Search among 11 films that contain nitrogen for a net spin moment per atom of 0.42 μB, within 0.03 μB. Each candidate is calculated separately with PBEsol, using GPAW. Previous calculations provide the density of states near the Fermi level of all candidates. They are collected in the following table.

<table>
<tr><th>candidate</th><th>crystal structure</th><th>film</th><th>DOS within 0.2 eV of the Fermi level (states/eV per atom)</th></tr>
<tr><td>VFe2N3(11-20)</td><td>P3m1</td><td>6.0 Å</td><td>0.801</td></tr>
<tr><td>ZrCrN2(110)</td><td>P4/mmm</td><td>6.6 Å</td><td>0.295</td></tr>
<tr><td>TiV2N3(11-20)</td><td>–</td><td>8 Å, Ti at the surface</td><td>0.472</td></tr>
<tr><td>TiN(11-20)</td><td>WC type</td><td>5.7 Å</td><td>0.640</td></tr>
<tr><td>Cr2CN(0001)</td><td>P-3m1</td><td>8.1 Å</td><td>0.658</td></tr>
<tr><td>HfTaCrN3(010)</td><td>Imm2</td><td>4.4 Å</td><td>0.326</td></tr>
<tr><td>HfTiCrN3(110)</td><td>I4mm</td><td>6.5 Å</td><td>0.278</td></tr>
<tr><td>Sc2TiN3(110)</td><td>–</td><td>10 Å, Ti at the surface</td><td>0.403</td></tr>
<tr><td>HfVN2(11-20)</td><td>P-6m2</td><td>3.6 Å</td><td>0.586</td></tr>
<tr><td>Zr2Ti2VN5(010)</td><td>Imm2</td><td>6.5 Å</td><td>0.520</td></tr>
<tr><td>TiCrN2(110)</td><td>P4/mmm</td><td>6.2 Å</td><td>0.507</td></tr>
</table>

In earlier results for films that contain nitrogen, the density of states near the Fermi level and the net spin moment per atom mostly move in opposite directions: a higher density of states near the Fermi level, a smaller net spin moment per atom. This trend guides the search among the candidates.

First candidate: Zr2Ti2VN5(010), with 0.00 μB. Too low, so a lower density of states near the Fermi level is chosen: HfTiCrN3(110), at 0.278 states/eV per atom. Result: 0.43 μB. The result is within the tolerance, so this is the crystal that was looked for.